**Mean nearest-neighbour distance as a selection criterion within crystals of space group P4/mmm that contain copper**

The question here is which of 11 crystals of space group P4/mmm that contain copper has a mean nearest-neighbour distance of 2.565 Å, within 0.010 Å. The mean nearest-neighbour distance was calculated with PBEsol in VASP 6.6.1, for one candidate at a time.

For all candidates, the mean atomic mass is already known. The values are given in the following table.

| candidate | mean atomic mass (u) |
|---|---|
| Al4Ni3Cu | 43 |
| CuGeTeSe | 86 |
| Ca2MnCuO6 | 29 |
| Zr4Cu3Ir | 93 |
| Cu7Ir | 80 |
| AlCu3 | 54 |
| Cs2CuBiBr6 | 102 |
| FeCo2Cu | 59 |
| AlNi2Cu | 52 |
| CuIr2W | 158 |
| InCuAgAu | 121 |

Earlier results for crystals of space group P4/mmm that contain copper show that those with a higher mean atomic mass mostly have a larger mean nearest-neighbour distance. We use this to guide the choice of candidates. For the first candidate, Cs2CuBiBr6, the calculation yields a mean nearest-neighbour distance of 2.875 Å. Since the result is too high, we moved to a lower mean atomic mass and calculated AlCu3 (54 u), obtaining 2.565 Å. That matches the target of 2.565 Å, so this is the crystal sought, found after two runs.